**Selecting from crystals that contain barium by their band gaps**

The aim of this search is to find which of 9 crystals that contain barium has a band gap of 2.02 eV, within 0.20 eV. The band gap is calculated with HSE06@PBE in GPAW for one candidate at a time. The geometries were taken from an earlier relaxation with PBEsol. Each candidate's mean atomic mass is known from the outset and is listed below.

| candidate | structure | mean atomic mass (u) |
|---|---|---|
| Ba3B2As4 | P2_12_12_1 | 81.48 |
| Ba3P6N8O6 | P-3 | 35.04 |
| Ba2LaSbO6 | R-3 | 63.13 |
| Ba2Se3S | P1 | 90.61 |
| Ba2ZnAs2 | Ibam | 97.98 |
| BaCdC2O6 | R-3m | 36.98 |
| BaWO4 | I4_1/a | 64.19 |
| BaHgCl2F2 | R-3m | 74.47 |
| BaPb3Se4 | Pm-3m | 134.35 |

For crystals that contain barium, it is known from earlier results that the mean atomic mass and the band gap mostly move in opposite directions: those with a higher mean atomic mass tend to have a smaller band gap. This served as a guide in choosing.

The first candidate is Ba2Se3S, and its band gap comes out as 1.41 eV.

This is too low, so a crystal with a lower mean atomic mass is tried next: Ba3B2As4, whose mean atomic mass is 81.48 u. It gives 1.93 eV.

This crystal is therefore the one that was sought, found after two runs.